Finding the pressure at which Ga2AsP (P3m1) has a desired band gap

Calculations with PBEsol in VASP were used to locate the pressure at which the band gap of Ga2AsP (P3m1) came to 0.884 eV, within 0.007 eV. Only the settings 0, 1.5, 3 and 4.5 GPa were available for the calculations.

At 0 GPa, the initial run resulted in 0.825 eV. Since the opening run at an outermost setting fell short of the target, the search continued on the one remaining side, with 3 GPa, which yielded 0.928 eV. Drawing a straight line through the last two points gave an estimate of about 1.7 GPa. The nearest available setting was 1.5 GPa, which gave 0.880 eV. This met the target of 0.884 eV within the tolerance, completing the search after three runs.